For SiO2 (C222_1) I wanted the strain along [010] under uniaxial stress at which the volume per atom reaches 15.60 Å³, within 0.02 Å³. I searched for it with PBEsol calculations in VASP 6.6.1. The settings are limited to -1.5, 0, +1.5 and +3 %, so any run has to use one of them.

I started at 0 %, which gave 15.38 Å³.

At this point the result was too low. It is known that stretching a crystal usually gives it more volume, and that told me which side to search on. The next setting was +1.5 %, with a result of 15.59 Å³.

Since this lies within the tolerance, no further runs were needed. The search took two runs in total.